Among 15 crystals that contain oxygen, one with an electronic permittivity of 5.35 is sought. The tolerance is 0.20. Calculations run one by one with Quantum ESPRESSO 7.5 and LDA.

Earlier calculations provide the minimum direct gap for all candidates. The table gives them.

| candidate | minimum direct gap (eV) |
|---|---|
| Mg3ZnO4 (P4/mmm) | 3.87 |
| LiNbO2 (P6_3/mmc) | 1.68 |
| SiO2 (P4_32_12) | 5.58 |
| Ga2O3 (R-3c) | 3.27 |
| K2O (antifluorite) | 2.75 |
| HfSnO4 (Cmmm) | 2.43 |
| Sr2ZrTiO6 (Fm-3m) | 2.46 |
| TiO2 (I4_1/amd) | 2.43 |
| GeO2 (Fd-3m) | 3.05 |
| SiO2 (I4_1/amd) | 7.25 |
| KTaO3 (cubic perovskite) | 2.74 |
| SnO2 (P3_221) | 1.49 |
| KNbO3 (P4mm) | 2.41 |
| BaTiO3 (cubic perovskite) | 1.89 |
| RbTaO3 (cubic perovskite) | 2.49 |

For crystals that contain oxygen, the minimum direct gap and the electronic permittivity tend to move in opposite directions. A larger minimum direct gap usually means a lower electronic permittivity. The search uses this pattern.

1. The first candidate is TiO2. Its electronic permittivity comes out as 6.67.
2. The target is lower. Hence Ga2O3 is tried, whose minimum direct gap is larger at 3.27 eV. Its value is 4.30.
3. The result falls short. Next comes RbTaO3, with a smaller minimum direct gap of 2.49 eV. The calculation gives 5.75.
4. If the last two results are joined by a straight line, the target corresponds to a minimum direct gap of roughly 2.71 eV. Among those not yet calculated, KTaO3 (2.74 eV) is nearest, and the result is 5.47.

The crystal matches the target within the tolerance. No further candidates are needed.